## Finding the biaxial strain in the (10-10) plane that gives Li3N (P6/mmm) a chosen mean nearest-neighbour distance

For Li3N (P6/mmm) we are looking for the biaxial strain in the (10-10) plane that gives a mean nearest-neighbour distance of 1.9814 Å, with a tolerance of 0.0030 Å. The calculations use PET-MAD-S 1.6 in UPET. The list of possible settings is short: -3, -1.5, 0, +1.5 and +3 %. Nothing outside that list can be run.

First we try 0 %. The result is 2.0079 Å.

The result is too high. It helps to recall that stretching a crystal usually moves its atoms apart. Following that, we try -1.5 %, which gives 1.9807 Å.

That is within the tolerance, and the search stops after two runs.